The aim is to find the biaxial strain in the (001) plane that brings the density of AlGa2As2N (I-4m2) to 4.775 g/cm³, within 0.010 g/cm³. Each run is a PBE calculation in GPAW 26.7.0. For reference, the available settings are -1, 0, +1 and +2 %, and no others.

Starting at +2 %, the calculation gives 4.656 g/cm³.

A value that is too low calls for a change of setting, and stretching a crystal usually lowers its density. The next choice is 0 %, with a result of 4.744 g/cm³.

A linear estimate from the last two runs puts the target near -0.7 %. The closest setting that can be used is -1 %, and it gives 4.793 g/cm³.

No setting meets the target of 4.775 g/cm³. The neighbouring settings -1 % and 0 % give results on either side of it, and both fall outside the tolerance. Of these, -1 % comes closest at 4.793 g/cm³. Interpolating linearly, the target would be reached at about -0.6 %.